# Finding the biaxial strain in the (0001) plane at which ScZnAlO4 (R3m) reaches a target density

Goal: find the biaxial strain in the (0001) plane that gives ScZnAlO4 (R3m) a density of 4.481 g/cm³, to within 0.010 g/cm³. Method: PBEsol in VASP 6.6.1. Runs are possible only at -2, -1, 0, +1 and +2 %.

The first run is at +1 %. It gives 4.375 g/cm³. We try 0 % next, because the value is too low and stretching a crystal usually lowers its density. The run gives 4.425 g/cm³. The last two runs define a straight line. It meets the target at roughly −1.1 %. At −1 %, the nearest setting, we get 4.476 g/cm³. This meets the target of 4.481 g/cm³. The search took three runs.